The question is at which pressure the maximum zone-centre phonon frequency without LO shift of TiNi2Sn (Heusler) reaches 231.41 cm⁻¹, within 0.90 cm⁻¹. I answered it with PBEsol calculations in VASP. The set of possible settings is fixed: 0, 2, 4, 6 and 8 GPa.

A first calculation at 0 GPa returns 216.88 cm⁻¹.

The first result, taken at the outermost setting, was under the target. The search can only move one way from there, so 2 GPa followed, giving 221.81 cm⁻¹.

The straight line through the two most recent points crosses the target at about 5.9 GPa. Running at 6 GPa, the nearest option, gives 231.28 cm⁻¹.

That is within the tolerance, so the search stops here.